For 9 crystals that contain germanium, the question is which one reaches a density of 5.633 g/cm³ within 0.100 g/cm³. One candidate after another is calculated with LDA, using CP2K 2026.2. The table below gives the mean atomic mass of each candidate, which is available in advance.

```
candidate  structure  mean atomic mass (u)
LaAl2Ge2       P-3m1                  67.6
Si5GeSn2       P-42m                  56.3
ZnGeN2        Pna2_1                  41.5
ZnGeTe2         R-3m                  98.3
Ge3Sn           P3m1                  84.1
YGeSb3Te7       P3m1                 118.3
Si3Ge3N8          C2                  29.6
SiGePb2         Pmm2                 128.8
Si7Ge4C           Cm                  41.6
```

For crystals that contain germanium, earlier results indicate that the density is mostly higher where the mean atomic mass is higher. This trend guides the choice.

As a starting point, Si7Ge4C is calculated, giving a density of 3.761 g/cm³. A higher mean atomic mass is needed after this low result, and ZnGeTe2, at 98.3 u, is calculated next, giving 6.880 g/cm³. A linear estimate puts the target at a mean atomic mass of about 75.6 u. Of the remaining crystals, LaAl2Ge2 is nearest, at 67.6 u, and it yields 5.227 g/cm³. A straight line through the last two results places the target at a mean atomic mass of about 75.1 u. Of the remaining candidates, Ge3Sn comes closest (84.1 u), and it gives 5.698 g/cm³. In total four runs were needed to find the crystal that was looked for.